Here the question is which of 12 films that contain antimony gives an electron affinity of 4.072 eV. A deviation of 0.040 eV is allowed. The electron affinity is calculated candidate by candidate, using PBEsol in SIESTA 5.4.2. The crystal structures were relaxed beforehand with PBE.

We start from known values. Earlier calculations give the band gap of all candidates, listed here.

```
candidate,crystal structure,film,band gap (eV)
SrCd2Sb2(11-20),P-3m1,9.6 Å,0.74
AuGe2SbTe5(11-20),P3m1,4.3 Å,0.28
LaYSb2(11-20),R-3m,4.5 Å,0.63
In3SbAs2(100),Imm2,8.9 Å,0.83
LaSbTe(100),P4/nmm,8.8 Å,0.18
Ga5SbAs4(11-20),R3m,6.2 Å,0.31
CaZn2Sb2(11-20),P-3m1,4.5 Å,1.51
AlIn4SbP4(010),Cm,4.2 Å,1.77
Ge2BiSbTe5(010),Cm,12.3 Å,0.67
AlGa4SbAs4(100),Imm2,8.3 Å,0.85
GaInSbAs(11-20),R3m,4.4 Å,1.31
NaSb(001),P2_1/c,5.6 Å,1.20
```

Earlier results cover films that contain antimony. In them, the electron affinity is mostly smaller where the band gap is larger. This helps decide which candidate to try.

The first calculation is for LaYSb2(11-20). It gives an electron affinity of 3.370 eV.

This lies below the target. A smaller band gap should help. LaSbTe(100) is taken next, with a band gap of 0.18 eV. The result is 4.164 eV.

A linear estimate points to a band gap of roughly 0.23 eV. Of the remaining crystals, AuGe2SbTe5(11-20) is closest, with 0.28 eV. The calculation gives 4.065 eV.

That is close enough to 4.072 eV. So this crystal is the answer. It took three runs.